The task here is to find the strain along [1-100] under uniaxial stress that brings the transverse strain of CaMg2Bi2 (P-3m1) to 0.260 %, with a tolerance of 0.030 %. The answer comes from calculations with PET-OMat-S using UPET 0.3.1. Calculations are available only at the following settings: -1, -0.5, +0.5 and +1 %.

A first run at -0.5 % yields 0.133 %. The value so far is too low. Since a crystal that is stretched in one direction usually shrinks across it, the next setting should lie on the side this indicates, so we try -1 %. It gives 0.274 %. This lies close enough to the target, and we stop here. By interpolation between the runs, we can estimate that exactly 0.260 % is reached at about -0.950 %.